A screen of crystals that contain germanium by effective hole mass

Among 9 crystals that contain germanium, one was sought with an effective hole mass of 1.9 mₑ, within 0.1 mₑ. The PBE calculations, run in CP2K, took one candidate at a time. Below are the candidates together with their band gap, as found in earlier calculations.

| candidate | structure | band gap (eV) |
|---|---|---|
| Ge2O3 | P2_1/c | 1.847 |
| ZrHfGe2O8 | P-4m2 | 0.882 |
| TiPtGe | half-Heusler | 0.911 |
| ZrSi2GeO8 | P3 | 4.343 |
| Ge2CO6 | C2 | 3.358 |
| MgGeC2N4 | C2/m | 1.038 |
| HfSiGePbO8 | P2 | 1.130 |
| Ca2TiGeO6 | P4/mmm | 1.809 |
| Li4TaNb3Ge4O20 | Pm | 3.431 |

Previous calculations on crystals that contain germanium had shown a tendency for the effective hole mass to be larger when the band gap was larger. That tendency guided which candidate came next. First came Ge2CO6, and its effective hole mass turned out to be 3.9 mₑ. Since the value was above the target, TiPtGe was tried next, with a smaller band gap of 0.911 eV. The result was 0.6 mₑ. A linear estimate from the last two results pointed to a band gap of roughly 1.875 eV. The closest candidate left was Ge2O3 (1.847 eV), which gave 2.1 mₑ. According to a linear estimate, the target corresponded to a band gap of about 1.722 eV. The best match left was Ca2TiGeO6, at 1.809 eV, giving 1.1 mₑ. Here the trail went cold. The wanted crystal, going by the results and the rule that had shaped the search, needed a band gap between 1.809 eV and 1.847 eV. Every candidate still waiting to be tried fell outside those bounds. Of all the crystals computed, Ge2O3's value of 2.1 mₑ had been the closest.